The question was at which biaxial strain in the (001) plane the minimum direct gap of Al3Ga2As3P2 (Cm) reaches 1.24 eV, to within 0.02 eV. I've tried to answer it with PBE calculations in VASP 6.6.1. Bear in mind that the only settings available for runs are 0, +1.2, +2.4 and +3.6 %.

The first run, at 0 %, gave 1.53 eV. The first run used a setting at one end of the range, and its result was too high. That leaves only the settings on one side, so I tried +1.2 % next, which gave 1.43 eV. A linear estimate from the last two points puts the target at roughly +3.5 %, so the next run was at +3.6 %, the closest available setting, giving 1.08 eV. Going by a straight line through the two most recent runs, the target should lie near +2.5 %. I used the nearest available setting, +2.4 %, which gave 1.25 eV. That falls within the tolerance, so no further runs were needed.